Biaxial strain in the (001) plane needed for a chosen strain normal to the plane in TaNbP2 (Imm2)

Target: a strain normal to the plane of 0.8 % for TaNbP2 (Imm2), within 0.2 %. Setting: biaxial strain in the (001) plane. Method: PBEsol in GPAW 26.7.0. The available settings are limited to -1.6, -0.8, +0.8 and +1.6 %.

At +0.8 %, the first result is -0.9 %.

The value so far is too low. Since a crystal that is stretched in a plane usually gets thinner across it, the next run uses -0.8 %, which gives 0.7 %. Close enough to 0.8 %, so no further runs are needed.